PBEsol calculations in GPAW 26.7.0 are used to identify, among 13 films with (001) faces, a crystal whose ionisation energy equals 4.445 eV within 0.100 eV. One candidate is calculated at a time.

Below, the candidates are given with the mean nearest-neighbour distance known from earlier calculations.

| candidate | crystal structure | film | mean nearest-neighbour distance (Å) |
|---|---|---|---|
| CsSrBr3(001) | Pnma | 8.1 Å | 3.056 |
| ZrO2(001) | rutile | 8.1 Å | 1.998 |
| Os3Te2Se4(001) | – | 9 Å, Te at the surface | 2.419 |
| KAuCl2(001) | – | 12 Å, Au at the surface | 2.672 |
| CaSeO4(001) | I4_1/a | 11.6 Å | 1.785 |
| TaAlO4(001) | – | 10 Å, O at the surface | 1.870 |
| ZrTiO4(001) | I4_1/a | 7.8 Å | 1.885 |
| CaS(001) | rock salt | 5.6 Å | 2.772 |
| NiWO4(001) | P2/c | 9.8 Å | 1.846 |
| Li3Cu2I5(001) | – | 15 Å, Cu at the surface | 2.762 |
| ZrHfO4(001) | – | 7 Å, O at the surface | 2.008 |
| SiGeO4(001) | C2 | 19.0 Å | 1.666 |
| PbS(001) | rock salt | 5.9 Å | 2.656 |

Among films with (001) faces, a lower ionisation energy has mostly been found together with a larger mean nearest-neighbour distance in earlier work. The selection is guided accordingly.

1. Calculation of the first candidate, ZrO2(001), gives 5.190 eV.
2. The value exceeds the target, so a candidate with a larger mean nearest-neighbour distance is chosen. For Os3Te2Se4(001) (2.419 Å), 4.602 eV is obtained.
3. A straight line through the last two results places the target at a mean nearest-neighbour distance of about 2.531 Å. Of the remaining candidates, PbS(001) (2.656 Å) lies closest and gives 4.432 eV.

This crystal is therefore the one sought, and the search was ended after three runs.